This section seeks, among 11 crystals that contain molybdenum, one whose minimum direct gap is 3.8 eV within 0.1 eV. Each candidate is calculated in turn with HSE06@PBE in GPAW 26.7.0. Prior to the calculations reported here, each structure was relaxed with rev-vdW-DF2.

The mean atomic mass is already known for every candidate and is listed below.

```
candidate	mean atomic mass (u)
W3MoSe8 (P-6m2)	107
MoSiBr4N2 (Amm2)	59
WMoO6 (P2_1/m)	47
MoO3 (P2_1/c)	36
MoSiN2F4 (Amm2)	29
MoSnO5 (P2_1/m)	42
W3MoTe8 (Pmm2)	139
WMoTe3Se (C2/m)	124
W3MoS8 (Pmm2)	75
Mo4Te3Se5 (Pm)	97
Mo4Se7S (Pm)	81
```

Earlier results for crystals that contain molybdenum show that those with a higher mean atomic mass mostly have a smaller minimum direct gap. This guides the choice among the candidates.

Starting with W3MoS8, the calculation gives 2.0 eV.

Next comes MoSiN2F4, chosen for its lower mean atomic mass of 29 u because the last result was too low, and it yields 3.8 eV.

Since the result is close enough to the target of 3.8 eV, this is the crystal sought, found after two runs.